The band gap of LiHO (P4/nmm) is to be brought to 4.254 eV, within 0.009 eV, by choosing the biaxial strain in the (001) plane. The calculations use SIESTA 5.4.2 with LDA. Calculations can be done at -2, -1, 0, +1 and +2 % and at no other setting.

Starting at 0 %, the result is 4.155 eV.

The result falls short of the target, and a single run gives no direction. A second run at +1 % yields 4.110 eV.

The last two runs, joined by a straight line, point to about −2.2 %. At −2 %, the nearest setting available, the result is 4.259 eV.

The result lies close enough to 4.254 eV, so the search stops after three runs.